This memo reports a search for the pressure at which In7Au4Sb (Amm2) has a mean nearest-neighbour distance of 2.811 Å, to within 0.002 Å. All runs use PBEsol in GPAW 26.7.0. Only the following settings can be checked: 0, 1, 2, 3 and 4 GPa.

A first calculation at 4 GPa returns 2.776 Å.

At this stage the value is too low. Given that pressure usually brings the atoms closer together, 2 GPa is the setting to try. It returns 2.798 Å.

On a linear estimate the target lies at about 0.8 GPa. Running at the nearest available setting, 1 GPa, yields 2.810 Å.

That is within tolerance of the target, so the search stops here.